The share of N replaced by O at which YSc2InN4 (P2/m) reaches a given lattice parameter b

For YSc2InN4 (P2/m), the question is which share of N replaced by O brings the lattice parameter b to 3.275 Å, within 0.001 Å. Runs with PET-MAD-S 1.6 in UPET 0.3.1 settle it. We are restricted to the settings 0, 6.25, 12.5 and 25 %, since these are the only ones for which calculations can be run.

The search starts at 25 %, where the calculation gives 3.266 Å.

The first run used a setting at one end of the available range, and its value came out too low. Only the settings on one side of it therefore remain, and the next is 12.5 %, which gives 3.275 Å.

The target of 3.275 Å is thus met within the tolerance, and the search ends.